The task is to find the biaxial strain in the (001) plane at which CaCdO2 (P4/mmm) has a mean nearest-neighbour distance of 2.3494 Å, to within 0.0040 Å. The calculations use PBE in VASP 6.6.1. Keep in mind that runs are possible only at 0, +1.2, +2.4 and +3.6 %.

The first run, at 0 %, gives 2.3995 Å. With the first run at one end of the range giving too high a value, the search can only continue toward the other end. The next step is +2.4 %, which yields 2.3598 Å.

The last step went the right way but not far enough, so we go further, to +3.6 %. This gives 2.3419 Å. No available setting meets the target. The neighbouring settings +2.4 % and +3.6 % bracket 2.3494 Å, yet neither result is within the tolerance. We keep +3.6 % as the closest, with 2.3419 Å, and note that a straight line between the two results crosses 2.3494 Å at about +3.1 %.